Finding the pressure that gives Ga2B3P2N3 (Cm) the lattice parameter c I want

The aim is to locate the pressure for which the lattice parameter c of Ga2B3P2N3 (Cm) comes to 7.425 Å within 0.009 Å, using PET-MAD-S 1.6 in UPET. Keep in mind that the available settings are limited to 0, 5, 10 and 15 GPa.

Starting at 0 GPa, the calculation yields 7.553 Å. At this point the result is too high. We know that pressure usually shortens the lattice parameters, so the search moves to 5 GPa, and that run gives 7.500 Å.

Following a linear estimate based on the last two runs, the target lies near 12.1 GPa. The nearest available choice, 10 GPa, gives 7.452 Å. From a straight line through the last two runs, the target should be met at around 12.8 GPa. The closest setting is 15 GPa, and it gives 7.409 Å. No available setting hits the target. The neighbouring settings 10 GPa and 15 GPa bracket 7.425 Å, yet both miss it by more than the tolerance, with 15 GPa coming closest at 7.409 Å. Interpolating linearly between them puts the target at roughly 13.1 GPa.